# Finding the strain along [11-20] under uniaxial stress that gives BN (P-6m2) a chosen volume per atom

This record follows a search for the strain along [11-20] under uniaxial stress that brings the volume per atom of BN (P-6m2) to 9.29 Å³, within 0.01 Å³. All runs used GFN1-xTB in tblite. Keep in mind that runs exist for -1, -0.5, 0, +0.5 and +1 % only.

The first run, at +1 %, gives 9.32 Å³. At this point the result is too high. It is known that stretching a crystal usually gives it more volume. The search therefore continues with +0.5 %, and the value becomes 9.29 Å³. With this result the target of 9.29 Å³ is met, and the search ends.